Among 9 crystals of space group P6_3/mmc, the task is to find one with an effective hole mass of 0.69 mₑ, within 0.02 mₑ. Candidates were run with PBEsol in Quantum ESPRESSO, one by one. The band gap of each candidate is known from earlier calculations and listed below.

| candidate | band gap (eV) |
|---|---|
| ScZn2InO5 | 1.628 |
| NaS | 1.183 |
| Li3Sb | 0.403 |
| NaNbS2 | 0.590 |
| ScN | 0.341 |
| KLiTe | 2.392 |
| YAuO2 | 2.611 |
| ScAgO2 | 2.207 |
| NaLiS2 | 0.820 |

For crystals of space group P6_3/mmc, previous calculations suggest a simple rule: where the band gap is larger, the effective hole mass is mostly larger. The next candidate is picked accordingly. The search begins with Li3Sb, which gives 0.44 mₑ. Since the value is too low, the next candidate should have a larger band gap. That is NaS, at 1.183 eV, and it yields 0.89 mₑ. Drawing a straight line through the two most recent results gives a band gap of roughly 0.836 eV. Among those left, NaLiS2 (0.820 eV) is nearest, and its result is 0.70 mₑ. That matches the target of 0.69 mₑ, and the search ends with this crystal.